Task: find the biaxial strain in the (0001) plane at which Al5GaAs3P3 (P3m1) has a strain normal to the plane of -0.922 % (tolerance 0.100 %). Calculations are run with PET-OMat-S in UPET. Only the settings -2, -1, +1 and +2 % are available for calculation.

At -2 %, 0.983 % is obtained. The value so far is too high. Since a crystal that is stretched in a plane usually gets thinner across it, the next setting was taken on the side this indicates: -1 %, which gave 0.485 %.

The linear estimate is about +1.8 %. Nearest setting: +2 %. Result: -0.929 %. This is within the tolerance, and the search ends.